Finding a crystal with a given bulk modulus among crystals of space group P3m1

The task is to find which of 10 crystals of space group P3m1 has a bulk modulus of 183.10 GPa, within 5.00 GPa. For this, the bulk modulus of one candidate after another is calculated with SevenNet-0, using SevenNet. The volume per atom of each candidate is known from earlier calculations and is listed in the following table.

| candidate | volume per atom (Å³) |
|---|---|
| TiNb2Co8W | 12.47 |
| Al2AsP | 22.15 |
| Al2GaSb3 | 30.22 |
| HfWN | 13.66 |
| Co2RhMo | 13.06 |
| Ni2SeS | 16.91 |
| Al6NiCuPt2 | 15.41 |
| Ti2NbAlC2 | 13.14 |
| MgZn4CdO6 | 13.09 |
| Al3NiPt | 15.13 |

Earlier results for crystals of space group P3m1 show that those with a larger volume per atom mostly have a lower bulk modulus. This is used to guide the choice of the next candidate. A value of 117.96 GPa is obtained for MgZn4CdO6, the first candidate. The value is too low. The next candidate is therefore TiNb2Co8W, whose volume per atom of 12.47 Å³ is smaller, and 212.98 GPa is found for it. A larger volume per atom should bring the value down, so Co2RhMo is chosen, with 13.06 Å³. Its result is 181.11 GPa. This crystal is therefore the one that was looked for, and the search is complete.